The strain along [11-20] under uniaxial stress at which YHSe (P-6m2) reaches the band gap I was after

For YHSe (P-6m2), I searched for the strain along [11-20] under uniaxial stress that sets its band gap to 2.881 eV, within 0.009 eV, using PBE0@PBE in GPAW 26.7.0. I used crystal structures that had already been relaxed with PBEsol. I could only run the calculations at 0, +0.8, +1.6 and +2.4 %, so the answer has to come from those settings.

My first run, at 0 %, gives 2.902 eV. At the edge of the available range, the first setting gives a value above the target. The search is thus restricted to one side. Setting +0.8 % is tried next and yields 2.858 eV. So the target of 2.881 eV cannot be hit with the settings on offer. It lies between the results for the neighbours 0 % and +0.8 %, neither within the tolerance. The best of the two is 0 %, with 2.902 eV. If the value changed in a straight line between them, it would reach the target at about +0.38 %.